Adjusting biaxial strain in the (110) plane to reach a target volume per atom in GeO2 (rutile)

At which biaxial strain in the (110) plane does GeO2 (rutile) have a volume per atom of 9.84 Å³, to within 0.01 Å³? Calculations with PET-OMat-S+D3(BJ) in UPET are used to answer this. We can run the calculations at 0, +0.5, +1 and +1.5 %, and at no other settings.

At 0 %, the first result is 9.59 Å³. The value so far is too low. Because stretching a crystal usually gives it more volume, the next run uses +0.5 %, which gives 9.67 Å³. Using a straight line through the two latest results gives about +1.56 %, and the run at +1.5 %, the nearest setting, gives 9.84 Å³. This lies within the tolerance, so the search ends here.